The mean nearest-neighbour distance of Mg2Zn3O5 (R3m) should come to 1.981 Å, within 0.001 Å. The biaxial strain in the (0001) plane that achieves this is sought with rigid-ion Morse in LAMMPS 22 Jul 2025. At 0, +0.8, +1.6 and +2.4 % a run is possible, and at no other setting.

Starting at 0 % yields 1.968 Å. Current value: too low. It is known that stretching a crystal usually moves its atoms apart. Accordingly, +0.8 % comes next and gives 1.972 Å. The last two results, joined by a straight line, point to about +2.60 %. At +2.4 %, the closest setting, the value is 1.982 Å. This lies within the tolerance. Done in three runs.

Below, each run from the text above appears in sequence.

```
strain (%)  mean nearest-neighbour distance (Å)
0                                         1.968
0.8                                       1.972
2.4                                       1.982
```